An electron affinity of 4.330 eV, within 0.200 eV, is the target for a search among 11 films with (001) faces. The calculations use WC in GPAW, one candidate after another. Structural relaxation preceded these calculations and used PBEsol.

The table gives the band gap of the candidates, known from earlier calculations.

| candidate | crystal structure | film | band gap (eV) |
|---|---|---|---|
| Ba2SnO4(001) | – | 13 Å, Ba at the surface | 2.51 |
| SiGeN2O(001) | P2_1 | 9.6 Å | 2.69 |
| MnF2(001) | rutile | 6.6 Å | 1.49 |
| KF(001) | rock salt | 10.6 Å | 5.35 |
| Sc3Al2N5(001) | – | 11 Å, Al at the surface | 0.23 |
| SiO2(001) | P4_12_12 | 5.3 Å | 3.41 |
| Mg2PbSe3(001) | – | 9 Å, Mg at the surface | 0.30 |
| ZnO(001) | rock salt | 10.7 Å | 0.78 |
| BaSnPbO4(001) | – | 13 Å, Pb at the surface | 2.33 |
| HfO2(001) | rutile | 8.0 Å | 3.26 |
| SnO2(001) | rutile | 8.0 Å | 0.58 |

Earlier results for films with (001) faces show that those with a larger band gap mostly have a smaller electron affinity. This guides the choice among the candidates.

For the first candidate, Ba2SnO4(001), the electron affinity comes out as 1.263 eV. Since the value lies below the target, Sc3Al2N5(001) is chosen next for its smaller band gap of 0.23 eV. It yields 5.159 eV. By a linear estimate, the target lies at a band gap of about 0.72 eV. The next candidate is ZnO(001), nearest at 0.78 eV, with a result of 4.396 eV. This crystal meets the target of 4.330 eV within the tolerance and is the one that was looked for.